The aim is to find the biaxial strain in the (010) plane that brings the volume per atom of SiGe7 (Cm) to 21.58 Å³, within 0.07 Å³. We answer this with Tersoff in LAMMPS. The available settings are limited to -2, -1, 0, +1 and +2 %.

A first run at 0 % gives a value of 22.28 Å³.

The current value is too high. Since stretching a crystal usually gives it more volume, the next run uses −1 % and gives 21.94 Å³.

From a straight line through the two most recent runs, the target lies at roughly −2.1 %. At −2 %, the closest available setting, we find 21.61 Å³.

This lies within the tolerance of the target, and the search ends here.